Calculations with HSEsol, run in the unnamed code, are used here to find which of 14 crystals of space group P-3m1 has a band gap of 0.82 eV, within a tolerance of 0.10 eV, testing one candidate at a time. The atomic positions and cell shapes come from an earlier relaxation with PBE, a different method from the one used for the values themselves.

We already know the mean atomic mass of all candidates. The table lists it.

```
candidate     mean atomic mass (u)
Sc2InN3                         41
Mg2PbSe2S                       74
Mg2SnSe3                        67
Hg2PbSe2S                      133
Sr2MgNb2PbO9                    49
Zn2NiO3                         40
ScInCu2O4                       44
Zr2TiO6                         36
MgPb2Te2Se                     129
Cd2PbSe2S                      104
Cr2NiO3                         35
SnPb2Te2Se                     145
GaInCu2O4                       47
MgZn2O3                         34
```

For crystals of space group P-3m1, earlier results suggest a useful rule: where the mean atomic mass is higher, the band gap is mostly smaller. This helps decide which candidate to try. We start with Mg2PbSe2S. Its band gap is 1.56 eV. This is too high, so the next candidate should have a higher mean atomic mass: Cd2PbSe2S, with 104 u. It gives 0.77 eV. This result is within the tolerance, and so this crystal is the answer to the search.